At which pressure does the density of SrCaSn2O6 (Fm-3m) reach 5.80 g/cm³, within 0.01 g/cm³? revTPSS calculations in VASP 6.6.1 are used to find out. Runs are available only at 0, 2.5, 5 and 7.5 GPa.

At 0 GPa, the starting point, the result is 5.71 g/cm³.
Because pressure raises the density, a value that is too low calls for a move toward 2.5 GPa. That run gives 5.80 g/cm³.
This meets the target of 5.80 g/cm³ within the allowed deviation. No further runs are needed.